We want the share of Te replaced by S at which CdCu2SnTe4 (I-42m) has a density of 5.65 g/cm³, to within 0.06 g/cm³. The runs below use PET-OMAD-S in UPET. Only the settings 0, 12.5, 50, 75 and 100 % can be used here, so any value in between has to be judged from these runs.

Starting at 12.5 %, we obtain 6.02 g/cm³. The value is above the target. With only one point we cannot tell the direction, so we try 0 %, which gives 6.09 g/cm³. The last two runs suggest, by a straight line, a setting of about 79 %. At 75 %, the closest available, the result is 5.34 g/cm³. Fitting a straight line to the last two runs gives about 44 %. The nearest available setting, 50 %, yields 5.67 g/cm³. This is acceptably close to the target of 5.65 g/cm³, so the search is complete.